Which of 11 crystals of space group P6_3/mmc had a density of 7.7 g/cm³, within 0.4 g/cm³? To find out, we calculated the density of one candidate at a time, using LDA in VASP. The table below lists the mean atomic mass of each candidate, which was already known before the search.

```
candidate  mean atomic mass (u)
HfP                      104.73
MgTl3                    159.36
ScInO3                    41.55
HfC                       95.25
CsBa2                    135.86
K3N                       32.83
Mn3Ir                     89.26
TaO2                      70.98
Ti2SnC                    56.61
NbMn2                     67.59
MnGaPt                   106.58
```

From earlier results we knew that, for crystals of space group P6_3/mmc, the density mostly rose with the mean atomic mass. So when we needed a higher density, we looked at candidates with a higher mean atomic mass.

We started with MnGaPt. Its density was 12.9 g/cm³. This was too high, so next we chose a crystal with a lower mean atomic mass: ScInO3, whose mean atomic mass is 41.55 u. It gave 5.5 g/cm³. We drew a straight line through the last two results. It reached the target at a mean atomic mass of about 60.88 u, so we took Ti2SnC, the closest remaining candidate at 56.61 u. It gave 6.6 g/cm³. A straight line through the last two results put the target at a mean atomic mass of about 71.67 u. Of the candidates left, TaO2 came nearest (70.98 u), and it gave 9.8 g/cm³. Using a linear estimate from the last two results, we expected the target at a mean atomic mass of about 61.55 u. Among the remaining candidates, NbMn2 was nearest, at 67.59 u. It gave 9.0 g/cm³. After five runs, the search ended without finding the crystal. The results, together with the rule we followed, put its mean atomic mass between 56.61 u and 67.59 u. None of the remaining candidates lay in that window. The nearest value we obtained was 6.6 g/cm³, for Ti2SnC.